## Which biaxial strain in the (001) plane brings the in-plane stress of MnNi (CsCl type) to a set value

For MnNi (CsCl type), the in-plane stress is to be brought to -0.90 GPa, within 0.20 GPa, by choosing the biaxial strain in the (001) plane. Calculations with PET-OMat-S in UPET at different settings settle the question. Here the available settings are -2, -1, +1 and +2 %, and results exist for no others.

The first run, at +1 %, gives 1.12 GPa.
We know that more stretching needs more tensile stress. With the value so far too high, this tells us to continue with -2 %, and that run yields -1.04 GPa.
Since this lies within the tolerance of the target value, we stop here, having made two runs in total.
An interpolation between the runs puts exactly -0.90 GPa at roughly -1.81 %.